Tuning the volume per atom of NaLiNb2O6 (R3) by varying the pressure

We look for the pressure that brings the volume per atom of NaLiNb2O6 (R3) to 11.01 Å³, with a tolerance of 0.03 Å³, using PBEsol calculations in Quantum ESPRESSO 7.5. Calculations can only be run at the following settings: 0, 2, 4 and 8 GPa.

A first run at 0 GPa yields 11.38 Å³. Our value is too high. It is known that pressure lowers the volume per atom, so the search continues with 2 GPa. This gives 11.17 Å³.

From a straight line through the two most recent points, the target lies near 3.5 GPa. At 4 GPa, the nearest available setting, the result is 11.00 Å³. The target of 11.01 Å³ is met within the tolerance, and the search ends here.